### Search among crystals that contain antimony for a given mean nearest-neighbour distance

The task is to find, among 12 crystals that contain antimony, one whose mean nearest-neighbour distance is 2.277 Å within 0.030 Å. Calculations use PBE+D3 in CP2K 2026.2, one crystal at a time.

The candidates and their known mean atomic masses:

| candidate | structure | mean atomic mass (u) |
|---|---|---|
| Li4In2SbAs | P4/mmm | 56.76 |
| B4SbAs3 | P-43m | 48.72 |
| NaTlSb2Se4 | C2/m | 98.35 |
| AlGaSbP | Pmm2 | 62.36 |
| BSb | zinc blende | 66.28 |
| MgSbSe3 | R-3 | 76.60 |
| Al3GaSbAs2P | Pm | 56.66 |
| AlGaSbAs | R3m | 73.35 |
| SiSb2 | Pa-3 | 90.54 |
| Sb2TeS2 | I4/mmm | 87.05 |
| Cd4B3SbO10 | Cm | 42.43 |
| GaSb | wurtzite | 95.74 |

Earlier results for crystals that contain antimony show that those with a higher mean atomic mass mostly have a larger mean nearest-neighbour distance. This guides the choice here.

1. For NaTlSb2Se4, the first candidate, the result is 2.893 Å.
2. The result exceeds the target, so the search moves to a lower mean atomic mass: BSb (66.28 u) yields 2.276 Å.

With this result the search is complete: this crystal meets 2.277 Å.